At what biaxial strain in the (001) plane does the band gap of LaLuAl2O6 (I-42m) come to 3.75 eV? A result within 0.01 eV is accepted, and each run is made with PBE in VASP. It is assumed that runs are possible at -1.5, -0.75, 0, +0.75 and +1.5 % and at no other settings.

A starting value of 3.91 eV is obtained at 0 %. This is too high, and from a single run the direction of the next step cannot be known. A second run is therefore made at -0.75 %, giving 3.83 eV. A straight line through the last two runs reaches the target at about -1.50 %. The nearest available setting is -1.5 %, which gives 3.75 eV. The required value, 3.75 eV, is reproduced within the tolerance, and the search is concluded.